At what share of O replaced by S does TaNbW2O8 (Cmm2) arrive at a density of 6.5 g/cm³, give or take 0.1 g/cm³? The search below answers this with PBEsol calculations in VASP. Runs are available at 0, 25, 62.5, 87.5 and 100 % and at no other settings.

The first run, at 87.5 %, gives 6.8 g/cm³. That is too high, but a single run does not reveal which way to go, so a second run follows at 25 %. It gives 8.5 g/cm³. Fitting a straight line to the last two points puts the target near 99 %. At 100 %, the nearest setting available, the result is 6.5 g/cm³. With that, the target of 6.5 g/cm³ is met within the tolerance, and three runs turned out to be enough.